At which pressure does the volume per atom of NbCo2 (P6_3/mmc) reach 12.033 Å³, within 0.040 Å³? Calculations with PBEsol in GPAW 26.7.0 answer this. Calculations can be done for 0, 5, 10 and 20 GPa and for no other setting.

At 20 GPa, the first run yields 11.473 Å³. The value so far is too low. We know that pressure lowers the volume per atom. This points to 10 GPa as the next setting. It gives 11.833 Å³. A straight line through the last two runs reaches the target at about 4.4 GPa. The nearest available setting is 5 GPa. It gives 12.036 Å³. The result lies within the tolerance. No further runs are needed.